For W3MoS8 (P-6m2), the biaxial strain in the (0001) plane that brings the density to 7.39 g/cm³ within 0.03 g/cm³ was sought through calculations with PBE+D3(BJ) in VASP. Results can be obtained at -4.5, -3, -1.5 and 0 %, and at no other settings.

At 0 %, the first calculation yielded 7.20 g/cm³. Because stretching a crystal usually lowers its density, a value that is too low indicates on which side the next setting should lie. Accordingly, -1.5 % was tried, with a result of 7.38 g/cm³. With this, the target was reached to within the tolerance after two runs in total.